Using PBEsol in SIESTA, we look through 10 crystals of space group Imm2 one by one for a formation energy of -2.5000 eV/atom, within 0.0900 eV/atom. Below, each candidate is listed with its known mean atomic mass.

```
candidate    mean atomic mass (u)
Ta4Nb4PC7                      76
HfTi7N4                        47
AlGaTlP3                       66
Zr2HfTiNbN5                    57
Ta3As2P                       121
Ge9Sn                          77
NaLaZr2O6                      44
Si3SnO8                        28
ZrHfSi2SeS                     73
HfVP2                          73
```

Among crystals of space group Imm2, a higher mean atomic mass has mostly gone with a higher formation energy in earlier results. We use this to choose the next candidate.

For AlGaTlP3, the first candidate, the calculated formation energy is -0.2145 eV/atom. The result is too high. Choosing a lower mean atomic mass, we take Si3SnO8, whose mean atomic mass is 28 u, and get -2.4565 eV/atom. That matches the target of -2.5000 eV/atom, and the search stops after two runs.